The biaxial strain in the (001) plane at which the in-plane stress of Ti3Al2Co2 (C2/m) reaches 1.5 GPa within 0.3 GPa is sought. It is determined by MACE-MPA-0 calculations with MACE. Runs are restricted to -1.5, -0.75, +0.75 and +1.5 %, and no other settings can be used.

A first run is made at -0.75 %, giving -1.3 GPa. It is known that more stretching needs more tensile stress. With the current value too low, +0.75 % was therefore chosen next, and 1.3 GPa was obtained. This is within the tolerance, and the search ends.